Target: an effective hole mass of 0.23 mₑ, within 0.03 mₑ. Candidates: 11 crystals that contain aluminium. Method: r2SCAN+D3(BJ)-ATM in the unnamed plane-wave code, one calculation per candidate. The table below shows each candidate's minimum direct gap, as found in earlier calculations.

```
candidate	structure	minimum direct gap (eV)
AlIn5N6	P31m	0.634
Al5SbAs4	Imm2	1.210
BaTiAl2O6	R32	1.955
Al7AsP6	Cm	2.131
BaHfAl2O6	R32	3.837
YAlGaInO6	R3	3.606
AlCdNO	Pmc2_1	1.958
ZnAlPS	R3m	2.642
Al2SbAs	P3m1	1.032
Al3Sb2As	P3m1	0.723
Al2Ga4As3P3	P1	1.879
```

Earlier results for crystals that contain aluminium show that those with a larger minimum direct gap mostly have a larger effective hole mass, which helps guide the choice.

The search opens with Al7AsP6, and the result is 0.36 mₑ.

Above target. Next is Al2Ga4As3P3, chosen for its smaller minimum direct gap (1.879 eV), and it gives 0.23 mₑ.

That is a match, which ends the search after two runs.